This section looks for a band gap of 2.265 eV, within 0.200 eV, among 10 crystals of two elements. We compute the band gap of each candidate separately, with HSE03 in VASP 6.6.1. These calculations start from structures relaxed beforehand with PBE. Each candidate is listed below with its known mean atomic mass.

```
candidate    structure  mean atomic mass (u)
AlN          rock salt                  20.5
TiGe       zinc blende                  60.2
AlAs          wurtzite                  51.0
Y2O3             P-3m1                  45.2
Si3Ge             P2/m                  39.2
AlSb              Cmcm                  74.4
AlP        zinc blende                  29.0
CoSi             P2_13                  43.5
CoGe             P2_13                  65.8
SiGe3             R-3m                  61.5
```

The choice follows a trend seen in earlier results for crystals of two elements. Those with a higher mean atomic mass mostly have a smaller band gap.

AlSb is calculated first. It gives 0.000 eV. This is too low. So a crystal with a lower mean atomic mass is next: TiGe, with a mean atomic mass of 60.2 u. It gives 0.654 eV. By a straight line through the last two results, the target needs a mean atomic mass of about 25.2 u. We pick AlP, whose mean atomic mass of 29.0 u is closest. It gives 2.158 eV. This is the crystal that was sought.